At what biaxial strain in the (110) plane does InAg (P4/mmm) have a Fermi velocity of 12.16 ×10⁵ m/s, within 0.02 ×10⁵ m/s? This is determined by calculation, using MS2 in GPAW. Before these calculations, all structures had been relaxed using r2SCAN. The settings that can be calculated are 0, +1, +2 and +3 %. Values in between cannot be run.

The first run, at 0 %, gives 12.19 ×10⁵ m/s. Because the first setting was at the edge of the range and its value was too high, the remaining settings all lie in one direction. +1 % follows and returns 12.10 ×10⁵ m/s. The bracketing settings 0 % and +1 % are neighbours, and neither brings the result within tolerance of the target, which is 12.16 ×10⁵ m/s. Of the two, 0 % is closer, at 12.19 ×10⁵ m/s. A linear fit between them meets the target at approximately +0.3 %.